The pressure is sought at which the density of AlB5P6 (P-62m) comes to 2.489 g/cm³, within 0.020 g/cm³. The density is calculated with PBE+D3(BJ) in GPAW. Given: calculations can be carried out at 0, 2, 4 and 6 GPa and at no intermediate or further setting.

First result, at 0 GPa, is 2.259 g/cm³. Result so far: too low. Known relation: pressure raises the density. Next setting accordingly: 4 GPa. Value: 2.493 g/cm³.

The result lies within the tolerance around the target 2.489 g/cm³. The search stops after two runs. Interpolating between the runs gives about 3.93 GPa for exactly 2.489 g/cm³.